### Tuning the volume per atom of Li2AgHF2 (P-3m1) through the biaxial strain in the (0001) plane

Using VASP 6.6.1 with PBEsol, runs at several settings were made to find the biaxial strain in the (0001) plane at which the volume per atom of Li2AgHF2 (P-3m1) is 9.94 Å³, within 0.04 Å³. Only the settings -3, -1.5, 0, +1.5 and +3 % were available for the runs.

The first run, at +1.5 %, gives 10.15 Å³.

Physics gives a clear hint here: stretching a crystal usually gives it more volume. With the value too high, the next setting to try was -1.5 %, and it produced 9.70 Å³.

A straight line through the last two runs reaches the target at about +0.1 %, so the next run was made at the nearest available setting, 0 %, which gives 9.93 Å³.

This is close enough to the target of 9.94 Å³, so the search ended after three runs.